We search for the biaxial strain in the (100) plane that brings the minimum direct gap of In2Si2O7 (C2/m) to 2.870 eV. The tolerance is 0.030 eV. All runs use LDA in VASP. We can run at -3, -1.5, 0, +1.5 and +3 %. No other settings are possible.

A run at +3 % comes first. It gives 2.765 eV. The first run sat at the edge of the available settings. Its value came out too low. All remaining candidates lie on one side, and +1.5 % is next. It yields 2.939 eV. Between +1.5 % and +3 % the result passes the target of 2.870 eV. Still, neither setting comes within the tolerance. We report +1.5 %, with 2.939 eV, as the closest. The target would be reached at about +2.1 % on a straight line between them.